At which biaxial strain in the (001) plane does Ta2O5 (Pmm2) have a band gap of 1.91 eV, within 0.01 eV? The calculations below, done with PBEsol in VASP, answer this. The setup allows runs at 0, +1.2, +2.4 and +3.6 % and at no other settings.

I started at 0 %, which gives 1.98 eV. With the first run at the limit of the range giving a value that was too high, every remaining setting lies on one side of it. Next in line was +2.4 %, which gave 1.82 eV. Drawing a straight line through the last two results puts the target near +1.1 %. I ran the nearest setting, +1.2 %, and got 1.90 eV. That is within the tolerance of the target, so the search ends here.